This section finds the pressure at which the lattice parameter a of Ti2Si3C5 (P3m1) comes to 3.0789 Å, within 0.0040 Å, using calculations with PBEsol in the unnamed plane-wave code. Calculations are available only at 0, 5, 10 and 20 GPa.

The calculation at 0 GPa, the first in the series, gives 3.1681 Å.

The value found up to this point is too high. Pressure usually shortens the lattice parameters, so the search moves to 10 GPa, where the result is 3.1196 Å.

On a straight line through the last two runs, the target falls at roughly 18.4 GPa. The next run is therefore at 20 GPa, which gives 3.0789 Å.

The target is reached within the tolerance, and the search finishes here.